A maximum zone-centre phonon frequency without LO shift of 682.6 cm⁻¹, to within 20.0 cm⁻¹, is sought among 12 crystals of space group R3m. Each candidate in turn is calculated with PET-MAD-S 1.6 in UPET 0.3.1.

Previous calculations give the bulk modulus for each of the candidates. These values are set out in the table that follows.

| candidate | bulk modulus (GPa) |
|---|---|
| AlCuSeS | 60.4 |
| Y4GaN5 | 118.6 |
| Mg3Cd5SeS7 | 58.1 |
| HfNb2V2N5 | 253.9 |
| CdZnS2 | 64.8 |
| Ga3In2N5 | 163.1 |
| CdPbP2 | 53.7 |
| AlGaIn2Sb4 | 45.1 |
| Mg2Cd2Te3Se | 38.5 |
| Zr2Si3C5 | 166.4 |
| Hg5SeS4 | 52.0 |
| Si6SnC7 | 196.6 |

The choice is guided by earlier results for crystals of space group R3m: within that group, those with a higher bulk modulus mostly show a higher maximum zone-centre phonon frequency without LO shift.

1. For Mg2Cd2Te3Se, the first candidate, the maximum zone-centre phonon frequency without LO shift comes out at 307.2 cm⁻¹.
2. This is too low, so the next candidate has a higher bulk modulus: Ga3In2N5, with 163.1 GPa. It gives 714.2 cm⁻¹.
3. The result is above the target, which points to a crystal with a lower bulk modulus. Y4GaN5, whose bulk modulus is 118.6 GPa, gives 683.6 cm⁻¹.

This is the crystal sought, as its value is close enough to 682.6 cm⁻¹.